This section describes a search: at which biaxial strain in the (010) plane does the mean nearest-neighbour distance of Si5GeN8 (Pm) come to 1.760 Å, within 0.002 Å? The calculations were done with PET-MAD-S 1.6, using UPET 0.3.1. For this question the available settings are -1.5, 0, +1.5 and +3 %. Intermediate values cannot be run.

A first run at 0 % yields 1.737 Å. The result so far is too low, and stretching a crystal usually moves its atoms apart. On that basis the search continues with +1.5 %, which returns 1.751 Å.

Following a straight line through the last two runs leads to roughly +2.5 %. The closest available setting, +3 %, yields 1.761 Å. That is close enough to the target of 1.760 Å, and the search stops after three runs.